For Si (diamond), we look for the strain along [110] under uniaxial stress at which the uniaxial stress comes to 2.47 GPa, allowing a deviation of 0.30 GPa. Each run uses PBE in VASP 6.6.1. Calculations are available only at the following settings: -2, -1, +1 and +2 %.

To start, we try −1 %, which gives −1.61 GPa. So far the result is too low. We know that more stretching needs more tensile stress. Following that, the next run uses +2 % and yields 3.04 GPa. Now the target is bracketed by −1 % and +2 %. A run at +1 % yields 1.55 GPa. Here the search ends without success. The results for +1 % and +2 %, two neighbouring settings, bracket the target of 2.47 GPa, and neither is close enough. We report +2 % as the closest, with 3.04 GPa. A straight line between the two would reach the target at about +1.6 %.